Searching crystals that contain tellurium for a target density

Among 12 crystals that contain tellurium, I search for a density of 6.07 g/cm³ within 0.20 g/cm³, using PBE in VASP 6.6.1 for one candidate after another.

Each candidate's mean atomic mass is known beforehand and appears below.

\begin{tabular}{lr}
\hline
candidate & mean atomic mass (u) \\
\hline
PtTe2 (fluorite) & 150.1 \\
BiTe2 (I4\_1/amd) & 154.7 \\
PbTe (wurtzite) & 167.4 \\
Na2Sr2Te3 (P6/mmm) & 86.3 \\
Ti5Si2Te (F-43m) & 52.9 \\
PbTe2 (fluorite) & 154.1 \\
TiTe2 (P4\_2/nmc) & 101.0 \\
HgTe (zinc blende) & 164.1 \\
Mn2Te3S (Cmmm) & 87.5 \\
TiTe2 (Imm2) & 101.0 \\
Sc4Te (P6/mmm) & 61.5 \\
Nb3MoTe2 (P4mm) & 105.0 \\
\hline
\end{tabular}

Earlier results for crystals that contain tellurium show that those with a higher mean atomic mass mostly have a higher density. I used this to choose among the candidates.

Starting with Sc4Te, I obtain a density of 3.06 g/cm³. Too low, so next comes Nb3MoTe2 with a higher mean atomic mass of 105.0 u, giving 7.88 g/cm³. The last two results, joined by a straight line, suggest a mean atomic mass of about 88.7 u. I take Mn2Te3S (87.5 u) as the nearest candidate left and get 5.20 g/cm³. That is too low, so I take a crystal with a higher mean atomic mass next: TiTe2 (P4_2/nmc), with 101.0 u. It gives 6.08 g/cm³. This is the crystal I was looking for.